Here, 16 crystals that contain sulfur are candidates, and the task is to find one whose band gap is 0.402 eV, within 0.050 eV. Band gap is calculated for each in turn with LDA in VASP.

The table below lists the formation energy of each candidate, taken from earlier calculations.

| candidate | structure | formation energy (eV/atom) |
|---|---|---|
| Cs2Cd2Sb2SeS5 | Cm | -0.722 |
| Ga2SeS | P3m1 | -0.626 |
| GaCuS2 | P4/mmm | -0.445 |
| InGeBiS4 | I-4m2 | -0.376 |
| Ti2FeS4 | C2/m | -1.414 |
| NaBiS2 | I4_1/amd | -0.833 |
| Sn2Se3S | P3m1 | -0.387 |
| AlInS3 | P6_3/mmc | -0.866 |
| IrSbS | Pmn2_1 | -0.565 |
| WSeS | P-6m2 | -0.798 |
| Cd6TeSe3S2 | P3m1 | -0.530 |
| Zn3SeS2 | Cc | -0.812 |
| VMoTe2S2 | P-6m2 | -0.630 |
| VTl2CS | P-6m2 | 0.284 |
| Sr2ZrHfS6 | I4/m | -1.932 |
| CdHgTeS | R3m | -0.286 |

Earlier results for crystals that contain sulfur show that those with a higher formation energy mostly have a smaller band gap, and this guides the choice.

The first candidate is GaCuS2, with a band gap of 0.000 eV.

Too low. Next comes WSeS, whose formation energy is lower at -0.798 eV/atom, and it gives 0.851 eV.

A straight line through the last two results puts the target at a formation energy of about -0.612 eV/atom. Of those left, Ga2SeS comes nearest (-0.626 eV/atom), and it gives 1.108 eV.

Ga2SeS moved the result away from the target. Formation energy is evidently not the only factor, and the search continues. Since the result is too high, Cd6TeSe3S2 is chosen for its higher formation energy (-0.530 eV/atom). It gives 0.000 eV.

IrSbS follows, as its formation energy of -0.565 eV/atom is lower and the last result was too low. The result is 0.452 eV.

This is within the tolerance of the target, so this crystal is the one sought.